## Finding the pressure that gives TaAlO4 (P-4m2) the wanted lattice parameter a

For TaAlO4 (P-4m2), I searched for the pressure that gives a lattice parameter a of 3.3816 Å, within 0.0030 Å. The runs used PET-OMat-S+D3(BJ) in UPET. At the moment the only settings I can compute are 0, 4, 8, 12 and 16 GPa.

At 0 GPa, the first result is 3.3977 Å.

The current value is too high. The relevant fact here is that pressure usually shortens the lattice parameters. Following it, the next setting is 4 GPa. That run gives 3.3819 Å.

That is within the tolerance, so the search stops here.